### Finding the pressure that sets the mean nearest-neighbour distance of Mg10GeBi (C2)

We ask at which pressure the mean nearest-neighbour distance of Mg10GeBi (C2) reaches 2.991 Å, within 0.004 Å. PBEsol calculations in SIESTA answer this. Calculations are available only at 0, 1.5, 3 and 4.5 GPa.

We start at 0 GPa. This gives 3.079 Å. So far the value is too high. The next setting is 3 GPa, chosen because pressure usually brings the atoms closer together. It gives 3.017 Å.

Drawing a straight line through the last two results points to about 4.3 GPa. At the nearest setting, 4.5 GPa, the result is 2.991 Å. The result lies within the tolerance. The search ends after three runs.

A full list of the runs, in order, is given below.

| pressure (GPa) | mean nearest-neighbour distance (Å) |
|---|---|
| 0 | 3.079 |
| 3 | 3.017 |
| 4.5 | 2.991 |